## Share of Hf replaced by Zr needed to reach a target lattice parameter a in HfWN2 (P-6)

Using PBE in VASP 6.6.1, we determine at which share of Hf replaced by Zr the lattice parameter a of HfWN2 (P-6) comes to 5.2672 Å, within 0.0020 Å. Keep in mind that runs exist only for 0, 33.3, 66.7 and 100 %, so the answer must be one of these settings.

Run one is made at 66.7 %. It gives 5.2765 Å. This is too high, and with only one run it is not yet clear which way to go. A second run is therefore made at 33.3 %, giving 5.2679 Å. The value is within the tolerance, which completes the search after two runs.